## Locating a wanted band gap among crystals of space group Pm that contain sulfur

This section seeks, among 12 crystals of space group Pm that contain sulfur, a crystal whose band gap equals 1.64 eV to within 0.10 eV, with each candidate calculated in turn using PBE0 as implemented in VASP 6.6.1. The crystal structures used in these calculations had previously been relaxed with r2SCAN.

For all candidates the mean atomic mass is known in advance, as the following table shows.

```
candidate	mean atomic mass (u)
ZnPb3SeS3	108
NaCuH2S2	25
ZnHg3SeS3	105
Zn3Cd3Te4S2	92
ZnCd3SeS3	72
Ag6AsPS8	63
NaAuH2S2	48
Mg3Cd3Te4S2	82
NaLiH2S2	16
Mg3ZnSeS3	39
Cd3Hg3Te4S2	126
Mg2BeCd2HgS6	56
```

Earlier results for crystals of space group Pm that contain sulfur show that those with a higher mean atomic mass mostly have a smaller band gap, and this trend guides the choice of candidates. For the first candidate, NaAuH2S2, the result is 2.85 eV. Since this is too high, a crystal with a higher mean atomic mass is taken next: Mg3Cd3Te4S2, with a mean atomic mass of 82 u, which gives 2.38 eV. Because the value exceeds the target, ZnHg3SeS3 is tried next, since its mean atomic mass of 105 u is higher. It returns 1.60 eV. It follows that this is the crystal being looked for, found after three runs.